At which biaxial strain in the (100) plane does the mean nearest-neighbour distance of Cu3Pt (C2/m) reach 2.540 Å, within 0.002 Å? This was determined by PBEsol calculations in CP2K 2026.2. Calculations are available only at -2.25, -1.5, -0.75 and 0 %.

The first run, at −1.5 %, gives 2.529 Å. The result up to this point is too low. Given that stretching a crystal usually moves its atoms apart, the setting 0 % is taken next, and it gives 2.553 Å. The last two runs, joined by a straight line, point to approximately −0.81 %. At −0.75 %, the closest available setting, the value is 2.541 Å. This agrees with the target of 2.540 Å within the tolerance, and the search ends after three runs.